**Searching films that contain vanadium for a given density of states near the Fermi level**

Question: which of 9 films that contain vanadium has a density of states near the Fermi level of 0.55 states/eV per atom, within 0.04 states/eV per atom? We calculate the density of states near the Fermi level with PBEsol in VASP, one candidate at a time. Earlier calculations give the mean nearest-neighbour distance for each candidate, as follows.

| candidate | crystal structure | film | mean nearest-neighbour distance (Å) |
|---|---|---|---|
| VO2(100) | – | 11 Å, O at the surface | 1.844 |
| VNi3(100) | I4/mmm | 3.5 Å | 2.337 |
| Ti2V2CN(100) | C2/m | 6.8 Å | 1.977 |
| VMo3(010) | Cmmm | 6.6 Å | 2.610 |
| VNiPt(100) | Imm2 | 5.3 Å | 2.443 |
| Ta2VSi6(001) | C222 | 19.4 Å | 2.520 |
| HfVO4(100) | Cmmm | 9.8 Å | 1.902 |
| VC(001) | rock salt | 14.4 Å | 2.009 |
| VN(11-20) | wurtzite | 8.9 Å | 1.847 |

Earlier results for films that contain vanadium show that those with a larger mean nearest-neighbour distance mostly have a higher density of states near the Fermi level. That guides the choice here.

The first crystal calculated is VNiPt(100). Result: 1.60 states/eV per atom.

Too high, so we go to a smaller mean nearest-neighbour distance: VO2(100) (1.844 Å), which gives 0.47 states/eV per atom.

On a straight line through the last two points, the target needs a mean nearest-neighbour distance of roughly 1.886 Å. Nearest among those left: HfVO4(100), at 1.902 Å. It gives 0.29 states/eV per atom.

HfVO4(100) moves us away from the target instead of toward it. The mean nearest-neighbour distance alone does not settle it. We go on searching. Since that is too low, we pick a crystal with a larger mean nearest-neighbour distance, namely VC(001) at 2.009 Å. It gives 0.57 states/eV per atom.

That settles it. This crystal is the one looked for.